The question is which of 13 crystals of space group P-3m1 that contain antimony has a maximum zone-centre phonon frequency without LO shift of 211 cm⁻¹, within 6 cm⁻¹. The maximum zone-centre phonon frequency without LO shift is calculated one candidate at a time with PET-OMat-S in UPET 0.3.1. The table below lists the mean atomic mass of each candidate, which is already known.

| candidate | mean atomic mass (u) |
|---|---|
| CaCu2Sb2 | 82.14 |
| Mn3Ga2Co6Sb | 64.97 |
| Bi2SbS3 | 105.98 |
| Mg3Sb2 | 63.29 |
| YbAl2Sb2 | 94.11 |
| Mn3In2Co6Sb | 72.48 |
| Bi2SbTe3 | 153.75 |
| NiAuSb2 | 124.80 |
| Mn3Al2Co6Sb | 57.84 |
| MnWSb2 | 120.57 |
| CaMn2Sb2 | 78.69 |
| NbMnSb2 | 97.84 |
| BaCaLi2Sb2 | 72.47 |

Among crystals of space group P-3m1 that contain antimony, a higher mean atomic mass mostly goes with a lower maximum zone-centre phonon frequency without LO shift. The search uses this rule to choose the next candidate.

The first candidate is YbAl2Sb2. Its maximum zone-centre phonon frequency without LO shift comes out as 228 cm⁻¹. The value is above the target. The next candidate needs a higher mean atomic mass. NbMnSb2 has 97.84 u and gives 214 cm⁻¹. The tolerance is met by this crystal. The search took two runs in total.